The task was to find, by calculation with PET-OMat-S in UPET 0.3.1, the strain along [100] under uniaxial stress at which Ta2NbSi3Ge3 (C2) has a volume per atom of 15.677 Å³ within 0.007 Å³. Keep in mind that we can run it at 0, +0.5, +1 and +1.5 %, and at no other setting.

The first setting tried was +1.5 %, and it gave 15.724 Å³. Up to now the value is too high. It is known that stretching a crystal usually gives it more volume. Following that, the search moves on to +0.5 %, where the result is 15.625 Å³. A straight line through the last two runs reaches the target at about +1.03 %. The nearest setting available is +1 %, which gave 15.675 Å³. This result is close enough to 15.677 Å³, so no further runs are needed. The search took three runs in total.